Search among crystals of space group Cmmm for a prescribed volume per atom

Calculations with CHGNet 0.3.0+D3(BJ) in the chgnet package were performed for one candidate at a time, to identify which of 11 crystals of space group Cmmm has a volume per atom of 22.928 Å³ within 0.800 Å³.

For all candidates, the mean atomic mass is already known and is given in the following table.

```
candidate,mean atomic mass (u)
ScGaIn2N4,50.04
HfGeO4,52.52
La4PdO8,60.77
SnBr2F2,63.30
Ba3Ti2SnO9,51.36
La4NiO8,57.10
TiBr2F2,49.13
La4PtO8,67.59
Cs4HBr2F,88.93
HfBr2F2,75.26
GeSnO4,42.56
```

The choice of candidates relied on earlier results for crystals of space group Cmmm, in which the volume per atom is mostly larger where the mean atomic mass is higher. The calculation for La4PdO8, taken first, yields 14.029 Å³. Too low. Moving to a higher mean atomic mass, the next candidate is HfBr2F2 (75.26 u), which yields 29.181 Å³. A straight line through the last two results puts the target at a mean atomic mass of about 69.28 u. Of the remaining candidates, La4PtO8 (67.59 u) comes nearest and gives 14.220 Å³. The search was stopped after three runs. According to the results so far and the rule used to select candidates, the sought crystal should have a mean atomic mass in the range 67.59 u to 75.26 u. No untried candidate lies in this range, and the closest value obtained was 29.181 Å³, for HfBr2F2.